This experiment searches 15 crystals of space group Pmm2 that contain oxygen for a maximum zone-centre phonon frequency without LO shift of 531.9 cm⁻¹, with a tolerance of 20.0 cm⁻¹. The maximum zone-centre phonon frequency without LO shift of each candidate is obtained separately with SevenNet-0+D3(BJ) in SevenNet. The volume per atom of each candidate is known from earlier calculations and is listed below.

```
candidate   volume per atom (Å³)
Sr2ZrPbO6                 15.084
LaNbPb2O6                 17.474
NaYSO                     22.510
KLiTa2O6                  12.713
LaBiO3                    18.165
NaLiTa2O6                 12.482
Zr2HfSiO8                 10.662
Zr2TeO3                   19.594
YAgSO                     18.574
SrMgZrHfO6                14.360
NbAlPb2O6                 12.556
Zr2SeO3                   17.459
In2BrClO2                 20.957
Sr2ZrHfO6                 14.317
SrMgHfPbO6                14.816
```

Earlier work on crystals of space group Pmm2 that contain oxygen shows that a larger volume per atom is mostly found together with a lower maximum zone-centre phonon frequency without LO shift, and this is used to direct the search.

First to be calculated is KLiTa2O6, with 832.4 cm⁻¹. This is too high, so a crystal with a larger volume per atom is taken next: Zr2TeO3, with 19.594 Å³. It gives 721.6 cm⁻¹. Since the value lies above the target, NaYSO is chosen for its larger volume per atom of 22.510 Å³. Its result is 445.3 cm⁻¹. Estimate (straight line through the last two results): volume per atom about 21.596 Å³. Nearest remaining: In2BrClO2 (20.957 Å³). Result: 544.0 cm⁻¹. That identifies the crystal in question, and the search stops here.